This section describes a search among 8 crystals of three elements for a density of 3.735 g/cm³, allowing 0.200 g/cm³. Candidates are calculated one at a time with PBE+D3(BJ) in VASP.

The mean atomic mass of each candidate is already known and is listed in the table below.

| candidate | mean atomic mass (u) |
|---|---|
| Pt3Se5S (P31m) | 112.46 |
| SnPbCl6 (R3) | 67.33 |
| HfPt2Se6 (P-3m1) | 115.83 |
| SnTeSe (P6_3mc) | 108.43 |
| LiAgS (Cmcm) | 48.96 |
| Ce2TeO2 (I4/mmm) | 87.97 |
| Cd3HgS4 (Pm) | 83.26 |
| HfSn4S10 (P-3m1) | 64.93 |

We know from earlier results that, within crystals of three elements, a higher mean atomic mass usually comes with a higher density, and we let this guide the choice. We begin with Cd3HgS4, whose density comes out at 5.448 g/cm³. The result lies above the target, and we therefore turn to a crystal with a lower mean atomic mass: SnPbCl6, whose mean atomic mass is 67.33 u. It gives 3.798 g/cm³. The result agrees with the target within the tolerance, so the search ends with this crystal.